We look for the biaxial strain in the (0001) plane that brings the density of Mg7Te6Se (R-3m) to 4.822 g/cm³, allowing a deviation of 0.010 g/cm³. Each run uses PET-OMat-S+D3(BJ) in UPET. We are restricted to runs at -1.2, 0, +1.2 and +2.4 %.

A first run is made at 0 %, and it gives 4.897 g/cm³.

The value so far is too high. Since stretching a crystal usually lowers its density, the next setting to try is +1.2 %, which gives 4.817 g/cm³. That result is close enough to 4.822 g/cm³, and the search stops after two runs.